Task: among 13 crystals that contain platinum, identify one whose maximum zone-centre phonon frequency without LO shift is 180.74 cm⁻¹ to within 8.00 cm⁻¹. The maximum zone-centre phonon frequency without LO shift is obtained with MACE-MPA-0 calculations in MACE, one crystal at a time.

Known values of mean atomic mass for the candidates:

```
candidate           mean atomic mass (u)
PtIr (P4/mmm)                      193.7
MnFePdPt (Pmmm)                    103.1
Al2CoPt3 (P4mm)                    116.4
Pd2PtIrSi4 (Pm)                     89.1
PtIr9 (P-6m2)                      192.5
Al3Cu2Pt (Fmm2)                     67.2
Co2Pt5RuSi8 (Cm)                    88.7
Mn5Co3NiPt (P4mm)                   70.5
TiCoCuPt (Pmmm)                     91.4
Fe2CoPt (P-6m2)                     91.4
Al2Pt9Ge (P4/mmm)                  156.9
FeNi3Pt4 (P-4m2)                   126.5
TiPt3 (Cu3Au type)                 158.3
```

We are guided by earlier results for crystals that contain platinum: where the mean atomic mass is higher, the maximum zone-centre phonon frequency without LO shift is mostly lower.

Candidate 1 is TiCoCuPt, with a maximum zone-centre phonon frequency without LO shift of 265.46 cm⁻¹. Too high. We therefore take FeNi3Pt4, whose mean atomic mass is higher (126.5 u), and obtain 235.58 cm⁻¹. A straight line through the last two results puts the target at a mean atomic mass of about 190.9 u. Of those left, PtIr9 is nearest (192.5 u) and gives 175.31 cm⁻¹. The result agrees with the target of 180.74 cm⁻¹ within the tolerance, so this is the crystal sought.